Tuning the minimum direct gap of YAlInN3 (P3m1) through the biaxial strain in the (0001) plane

To find the biaxial strain in the (0001) plane for which the minimum direct gap of YAlInN3 (P3m1) equals 1.54 eV within 0.03 eV, we run a series of WC calculations in FLEUR. The geometries were taken from an earlier relaxation carried out with PBEsol. Runs are only possible at the following settings: -3, -2, -1 and 0 %.

At 0 %, the starting point, the result is 1.92 eV. With the first run already at an end of the range and its value too high, there was just one direction left to go. Moving that way to −2 % gave 1.64 eV. A straight line through the last two runs reaches the target at about −2.7 %. The nearest available setting is −3 %, which gives 1.49 eV. The target of 1.54 eV falls in the gap between two neighbouring settings, −3 % and −2 %. Since neither result is within the tolerance, there is no setting to report. The best available is −3 %, which gives 1.49 eV, and a linear estimate between the two places the target at about −2.7 %.